# Screening crystals of three elements for a prescribed Debye temperature

Calculations with MACE-MPA-0 in MACE are used to search 12 crystals of three elements for one with a Debye temperature of 354.53 K, within 10.00 K. Only one candidate is calculated at a time.

The following table gives the known mean atomic mass of every candidate.

| candidate | structure | mean atomic mass (u) |
|---|---|---|
| NiCu3Pt2 | P-3m1 | 106.6 |
| KBiO3 | R-3 | 59.2 |
| Mg2SnO4 | spinel | 33.0 |
| TaWSi2 | Pmc2_1 | 105.2 |
| Zr3Ta5N8 | Amm2 | 80.7 |
| MnPtAs | P4_2/mmc | 108.3 |
| MgCuP | Pnma | 39.6 |
| TiNiGe | half-Heusler | 59.7 |
| MnBC | P-6m2 | 25.9 |
| Li4HgP2 | R-3m | 41.5 |
| Cu3BiTe4 | I-42m | 113.8 |
| ZrCu2Ag | Heusler | 81.5 |

Among crystals of three elements, a higher mean atomic mass has mostly been found to go with a lower Debye temperature. The choice of candidates is guided accordingly. Cu3BiTe4 is calculated first. The result is 119.63 K. As the result is too low, Zr3Ta5N8 is taken next, its mean atomic mass of 80.7 u being lower. The calculation gives 528.26 K. The linear estimate from the last two results is a mean atomic mass of about 94.8 u. Since TaWSi2, at 105.2 u, is the closest candidate remaining, it is calculated next, giving 351.18 K. The crystal sought has thus been found, after three runs.